The task is to find which of 14 crystals of the NiAs type has a lattice parameter a of 3.6062 Å, within 0.0400 Å. The lattice parameter a is calculated for one candidate at a time with r2SCAN in VASP.

The table below lists the mean atomic mass of each candidate, which is already known.

```
candidate  mean atomic mass (u)
ZrC                        51.6
IrAs                      133.6
VS                         41.5
PdBi                      157.7
CoNi                       58.8
BeSe                       44.0
RuSi                       64.6
MoP                        63.5
InTe                      121.2
AsTe                      101.3
HgTe                      164.1
PdSi                       67.3
InAs                       94.9
MgSe                       51.6
```

Earlier results for crystals of the NiAs type show that those with a higher mean atomic mass mostly have a larger lattice parameter a. This guides which candidate to try next.

1. The first candidate is MoP, and its lattice parameter a comes out as 3.2308 Å.
2. The result is below the target. We move to a crystal with a higher mean atomic mass, InAs at 94.9 u, and obtain 3.9835 Å.
3. Fitting a straight line to the last two results places the target at a mean atomic mass of about 79.2 u. PdSi, at 67.3 u, is the closest of those left, and its result is 3.6204 Å.

This crystal therefore meets the target of 3.6062 Å, and the search is complete after three runs.